Goal: one of 10 crystals that contain indium with a band gap of 1.97 eV, within 0.07 eV. Candidates are calculated singly with LDA in FLEUR. For the structures, I used the result of a relaxation with PBEsol done before these runs. For every candidate, the mean atomic mass is known in advance and given below.

| candidate | mean atomic mass (u) |
|---|---|
| ScAl2InN4 (Imma) | 33.7 |
| InFeCo2 (Heusler) | 72.1 |
| ScAlGaIn3N6 (Cm) | 47.5 |
| InAg5AuSn (I2_12_12_1) | 121.2 |
| In2CuCl3 (P-3m1) | 66.6 |
| ScAlInN3 (C2/m) | 38.1 |
| In2AuSb2 (P-1) | 134.0 |
| NaInSe2 (R-3m) | 73.9 |
| In3Au (I4/mmm) | 135.4 |
| YIn2N3 (P-3m1) | 60.1 |

For crystals that contain indium, earlier results link a higher mean atomic mass to a lower value of band gap in most cases. I pick candidates with this in mind.

The search begins with In3Au. Its band gap is 0.00 eV.

Since this falls short, the next candidate should have a lower mean atomic mass. I choose ScAlInN3, at 38.1 u, and get 1.79 eV.

That is too low, so I take a crystal with a lower mean atomic mass next: ScAl2InN4, whose mean atomic mass is 33.7 u. It gives 1.93 eV.

This crystal meets the target, and I end the search.